This section looks for the strain along [111] under uniaxial stress at which the mean nearest-neighbour distance of AlRu (CsCl type) comes to 2.55 Å (to within 0.01 Å). The calculations use SevenNet-l3i5 in SevenNet. The choice of settings is limited to -3, -2, -1 and 0 %, and no further values can be calculated.

The search starts at 0 %. The result there is 2.60 Å. The current value is too high. It is known that stretching a crystal usually moves its atoms apart, so the appropriate next step is −1 %, for which the value is 2.58 Å. That was a move in the right direction, though not a large enough one. Going further, to −3 %, gives 2.52 Å. From the last two runs, a linear estimate places the target near −2.0 %. The run at −2 %, the nearest available, yields 2.55 Å. The value lies inside the tolerance, so the search finishes with four runs.

The following table summarises each run in turn, in the order in which the calculations were done.

| strain (%) | mean nearest-neighbour distance (Å) |
|---|---|
| 0 | 2.60 |
| −1 | 2.58 |
| −3 | 2.52 |
| −2 | 2.55 |